The target is a band gap of 3.65 eV, with a tolerance of 0.10 eV. There are 14 crystals that contain oxygen to choose from. We calculate them one at a time, with LAK in VASP. Keep in mind how the structures were prepared. They were relaxed earlier with PBEsol. Before starting, look at the mean atomic mass. The table gives it for all candidates.

\begin{tabular}{lr}
\hline
candidate & mean atomic mass (u) \\
\hline
WMoO6 (P4cc) & 46.97 \\
Mn4ZnCdO8 (F222) & 37.54 \\
LaMgScO4 (I4mm) & 38.88 \\
ZrSi3O8 (Cmmm) & 25.29 \\
LaVPb2O6 (Pmm2) & 70.02 \\
ZrWN2O2 (Pc) & 55.85 \\
MgAlGaO4 (Imma) & 26.43 \\
KEuHfMoO6 (F-43m) & 56.15 \\
LaIn2SbO6 (P-3m1) & 58.63 \\
HfSiSn2O8 (P2/m) & 47.67 \\
Sc4GeO8 (C2/m) & 29.27 \\
HfSnPb2O6 (P4/mmm) & 80.76 \\
KSbO2 (C2/c) & 48.21 \\
Hf3TiO8 (Immm) & 59.28 \\
\hline
\end{tabular}

We can use earlier results for crystals that contain oxygen. In these, a higher mean atomic mass usually comes with a smaller band gap. So the mean atomic mass helps us choose.

The search starts at WMoO6. There the band gap is 1.28 eV. The result is below what we want. We turn to ZrSi3O8, which has a lower mean atomic mass of 25.29 u. Its calculation gives 3.68 eV. That is a match. The crystal meets the target of 3.65 eV, and the search ends after two runs.